The question is which of 10 crystals that contain niobium reaches a formation energy of −0.485 eV/atom within 0.100 eV/atom. Each candidate gets its own r2SCAN calculation in the unnamed plane-wave code. The candidates and their mean atomic masses, which are already known:

```
candidate,mean atomic mass (u)
TiNbCN (Pmm2),42
Ta7NbC2N2 (Pm),118
Sr2NbGaO6 (Fm-3m),43
TaNb2BiO10 (Amm2),53
TaNb2C3 (Amm2),67
ZrNbSi2 (R-3m),60
NbNiGe (P6_3mc),75
Zr2Ti2NbWN6 (P3m1),53
NbMnAlCo (F-43m),58
Ca2ZrNbO6 (I4/m),36
```

Among crystals that contain niobium, a higher mean atomic mass has mostly gone with a higher formation energy in earlier results, so I let that guide which candidate to try.

I start with Ca2ZrNbO6, which gives −3.249 eV/atom. The value falls short, so the next candidate is NbNiGe, with the higher mean atomic mass of 75 u. I get −0.438 eV/atom. I stopped here, since this crystal fits the target of −0.485 eV/atom.